**The pressure that brings AlIn2Sb2As (Imm2) to the wanted minimum direct gap**

For AlIn2Sb2As (Imm2), I look for the pressure at which the minimum direct gap comes to 0.80 eV, within 0.02 eV, using GLLB-SC in GPAW 26.7.0. The geometries are those relaxed with r2SCAN, a separate step with another method. Keep in mind that the setup allows 0, 1.5, 3 and 4.5 GPa and nothing else.

I start at 0 GPa and get 0.45 eV. A value below the target came from the very first run, which used an extreme setting. Only the settings on the opposite side are left, and 1.5 GPa is tried next, giving 0.63 eV. Going by a straight line through the last two points, the target lies at about 2.9 GPa. So I take 3 GPa, the nearest setting, which gives 0.80 eV. This meets the target 0.80 eV within the tolerance, so no further runs are needed.